The target was a shear modulus of 68.14 GPa, with a tolerance of 2.00 GPa, and the candidates were 10 crystals of space group Pmmm. Each run used MACE-MPA-0 in MACE and covered a single candidate. The mean nearest-neighbour distance of each candidate was already known from earlier calculations and is listed below.

| candidate | mean nearest-neighbour distance (Å) |
|---|---|
| Fe2CoPt | 2.5629 |
| FePd3 | 2.7101 |
| Ti3TaSi4 | 2.5904 |
| AlCo2Rh | 2.5184 |
| TiMnGa2 | 2.6984 |
| CaMgSnPBr3 | 2.8746 |
| Fe2Ni3Pt3 | 2.6017 |
| CoCu2Pt | 2.5457 |
| Sc3AlN4 | 2.1744 |
| HfSiGeSnO8 | 1.9406 |

For crystals of space group Pmmm, earlier results indicated that a larger mean nearest-neighbour distance mostly went with a lower shear modulus. We used this to choose among the candidates. The search started with CaMgSnPBr3. Its shear modulus was 17.09 GPa. Since the value was below the target, the search moved to a smaller mean nearest-neighbour distance with AlCo2Rh, at 2.5184 Å, which gave 77.02 GPa. A straight line through the last two results put the target at a mean nearest-neighbour distance of about 2.5712 Å. Of the remaining candidates, Fe2CoPt came nearest, at 2.5629 Å, and gave 69.36 GPa. The value was close enough to 68.14 GPa, and the search stopped with this crystal.